Which of 16 crystals of space group C2/m has a formation energy of -2.349 eV/atom, within 0.100 eV/atom? The formation energy is calculated with PBEsol in SIESTA, one candidate at a time. Earlier calculations give the mean nearest-neighbour distance of all candidates. They are collected in the following table.

| candidate | mean nearest-neighbour distance (Å) |
|---|---|
| SnPb4Te4S | 3.0773 |
| Cd3Pb9Te6Se4S2 | 3.0119 |
| Al5Ga2 | 2.8055 |
| Sc2Si2O7 | 1.7187 |
| La2Si2O7 | 1.7818 |
| La4SiO8 | 2.1303 |
| Y2Si2O7 | 1.7486 |
| CuRu | 2.4844 |
| Ni2Pt2W | 2.5875 |
| Sc2Sn2O7 | 1.9910 |
| Mg3Te2S | 2.7818 |
| MgHgTe10 | 2.8642 |
| Al5In2 | 2.8144 |
| Al5In | 2.8647 |
| Ba2TaBiO6 | 2.1634 |
| Mg2Al5 | 2.8402 |

Earlier results for crystals of space group C2/m show that those with a larger mean nearest-neighbour distance mostly have a higher formation energy. This trend, which holds for crystals of space group C2/m, was used to guide the choice.

Cd3Pb9Te6Se4S2 is calculated first: -0.471 eV/atom.

Above target, hence a candidate with a smaller mean nearest-neighbour distance: CuRu (mean nearest-neighbour distance 2.4844 Å) gives 0.244 eV/atom.

The result for CuRu moved away from the target, against the rule of thumb. The mean nearest-neighbour distance is therefore not all that counts. The search is continued. To bring the value down, Sc2Si2O7 is calculated (mean nearest-neighbour distance 1.7187 Å, smaller): -3.276 eV/atom.

From a straight line through the latest two points, a mean nearest-neighbour distance of about 1.9203 Å is expected. Sc2Sn2O7 (1.9910 Å) is calculated next: -2.408 eV/atom.

This crystal is the one sought, and the search ends here.